The search concerned WSeS (single layer): at which biaxial strain in its plane would its minimum direct gap be 1.63 eV, within 0.02 eV? It was carried out with PBE in SIESTA. Only the settings -1.5, -0.75, 0, +0.75 and +1.5 % were open to calculation.

The first run, at 0 %, gave 1.71 eV. As the result lay above the target and the direction was not yet known, a second run was made at −1.5 %. This gave 1.92 eV. The last two runs, joined by a straight line, pointed to about +0.57 %. The next run was therefore made at +0.75 %, the nearest setting available, and gave 1.62 eV. It fell within the tolerance, so the search stopped at this point.